Among 11 crystals that contain tin, one with a band gap of 2.667 eV within 0.100 eV is searched for. Each candidate is calculated in turn with r2SCAN using the unnamed code.

Values of formation energy already calculated for the candidates are collected in the following table.

```json
[
  {"candidate": "Ba2TiSnO6 (Pmm2)", "formation energy (eV/atom)": -2.94},
  {"candidate": "CaMgSn2O6 (R3)", "formation energy (eV/atom)": -2.38},
  {"candidate": "Si7Sn5 (P3m1)", "formation energy (eV/atom)": 0.19},
  {"candidate": "TiMo2SnS8 (C2/m)", "formation energy (eV/atom)": -0.80},
  {"candidate": "AgAuSn3 (C2)", "formation energy (eV/atom)": 0.05},
  {"candidate": "MgCdSn2P4 (I-4)", "formation energy (eV/atom)": -0.30},
  {"candidate": "InAgAuSn (P3m1)", "formation energy (eV/atom)": -0.11},
  {"candidate": "Zn2Cd3Sn3O8 (C2)", "formation energy (eV/atom)": -1.23},
  {"candidate": "LiSn2BiO6 (P4/mmm)", "formation energy (eV/atom)": -1.54},
  {"candidate": "GeSn2N4 (P2_1/m)", "formation energy (eV/atom)": 0.12},
  {"candidate": "GeSnSeS3 (P1)", "formation energy (eV/atom)": -0.41}
]
```

The choice is guided by a trend seen in earlier results for crystals that contain tin: as the formation energy rises, the band gap mostly falls. First, TiMo2SnS8 is calculated. Its band gap is 0.000 eV. Too low. A lower formation energy is chosen next, that of Ba2TiSnO6 (-2.94 eV/atom), which yields 2.705 eV. This matches 2.667 eV within the tolerance, so the search is concluded with this crystal.